Finding the strain along [0001] under uniaxial stress that gives CuPt (R-3m) a target Fermi velocity

The task is to find the strain along [0001] under uniaxial stress that gives CuPt (R-3m) a Fermi velocity of 7.55 ×10⁵ m/s, to within 0.02 ×10⁵ m/s. The runs use PBE in VASP. Calculations are available only at the following settings: -1, 0, +1 and +2 %.

The search begins at -1 %, with a result of 7.14 ×10⁵ m/s. Starting at an extreme setting gave a value below the target. The remaining candidates therefore all lie on one side, and +1 % is tried next. The result is 7.43 ×10⁵ m/s.

The linear estimate from the last two runs is about +1.8 %. We take +2 %, the nearest setting available, and obtain 7.56 ×10⁵ m/s. This lies within the tolerance of the target, so the search ends after three runs.